**Screening films with (100) faces for a given value of minimum direct gap**

Among 11 films with (100) faces, the aim is to find a crystal with a minimum direct gap of 1.021 eV, within 0.090 eV. The calculations use r2SCAN in VASP and treat one candidate at a time. Earlier calculations provide the mean nearest-neighbour distance for every candidate, as listed in the table.

| candidate | crystal structure | film | mean nearest-neighbour distance (Å) |
|---|---|---|---|
| Sn3TeSe2(100) | Immm | 8.7 Å | 2.81 |
| Cd5Te4Se(100) | I-4m2 | 4.5 Å | 2.71 |
| CdSb2(100) | Pna2_1 | 22.7 Å | 2.81 |
| YSc2In3N6(100) | C2/m | 13.9 Å | 2.28 |
| AlInTl2Se4(100) | I-42m | 8.0 Å | 2.65 |
| CuBiSeO(100) | P4/nmm | 3.9 Å | 2.22 |
| Zn2CdS3(100) | Cmc2_1 | 11.9 Å | 2.32 |
| Sc2GeTe4(100) | I-4m2 | 5.9 Å | 2.78 |
| HfNbNO3(100) | P2_1 | 14.9 Å | 1.99 |
| ThSeO(100) | P4/nmm | 4.0 Å | 2.54 |
| AlIn2SbAs2(100) | Imm2 | 4.4 Å | 2.54 |

Since earlier results for films with (100) faces show that those with a larger mean nearest-neighbour distance mostly have a smaller minimum direct gap, the mean nearest-neighbour distance of each candidate offered a guide to where its minimum direct gap would lie.

For the first candidate, AlIn2SbAs2(100), the calculated minimum direct gap is 1.649 eV. The result lies above the target. The next candidate therefore has a larger mean nearest-neighbour distance: Cd5Te4Se(100), at 2.71 Å, which gives 2.117 eV. The result for Cd5Te4Se(100) moved away from the target, against the rule of thumb, so the mean nearest-neighbour distance is not all that counts. The search continues. With the value too high, a candidate with a larger mean nearest-neighbour distance follows. CdSb2(100), whose mean nearest-neighbour distance is 2.81 Å, gives 1.031 eV. The crystal therefore meets the condition, and no further candidates need to be checked.